There are 9 films that contain gallium to choose from. We want one whose band gap is 3.36 eV, within 0.07 eV, and we calculate one candidate at a time with PBEsol in Quantum ESPRESSO. The mean nearest-neighbour distance of each candidate has been calculated before. These results are collected below.

| candidate | crystal structure | film | mean nearest-neighbour distance (Å) |
|---|---|---|---|
| Ga2AsN(11-20) | P3m1 | 5.4 Å | 2.0359 |
| Al2GaAsP2(010) | – | 12 Å, As at the surface | 2.3589 |
| AlGa2N3(010) | Imm2 | 4.7 Å | 1.8560 |
| LiGaO2(100) | Pna2_1 | 5.4 Å | 1.8066 |
| Ba9GaIn2N9(0001) | – | 8 Å, In at the surface | 2.3232 |
| Al5Ga3In2N10(11-20) | – | 8 Å, In at the surface | 1.8843 |
| GaAlN2(010) | Pmc2_1 | 16.3 Å | 1.8814 |
| GaIn3P4(11-20) | R3m | 10.2 Å | 2.4564 |
| Ga2AsP(11-20) | R3m | 5.9 Å | 2.3669 |

Earlier results for films that contain gallium show that those with a larger mean nearest-neighbour distance mostly have a smaller band gap. We use this to guide the choice.

1. Our first calculation is for AlGa2N3(010). The band gap is 1.33 eV.
2. The value is below the target. We therefore choose LiGaO2(100), which has a smaller mean nearest-neighbour distance of 1.8066 Å, and obtain 3.40 eV.

That value is near enough to the target, and we stop here with this crystal.